## Finding the strain along [11-20] under uniaxial stress that gives GeBi4Te7 (P-3m1) a set density

The density of GeBi4Te7 (P-3m1) depends on the strain along [11-20] under uniaxial stress. We look for the setting that gives 7.39 g/cm³, within 0.01 g/cm³. Each run uses rev-vdW-DF2 in VASP 6.6.1. We can run the calculation only at 0, +1.2, +2.4 and +3.6 %.

Run one uses 0 % and yields 7.48 g/cm³. Physics points the way here: stretching a crystal usually lowers its density. With the value too high, we pick +1.2 %. The result is 7.45 g/cm³.

The last two runs give a linear estimate of about +3.6 %. We choose +3.6 %, the closest setting, and find 7.39 g/cm³. This is close enough. We end the search here.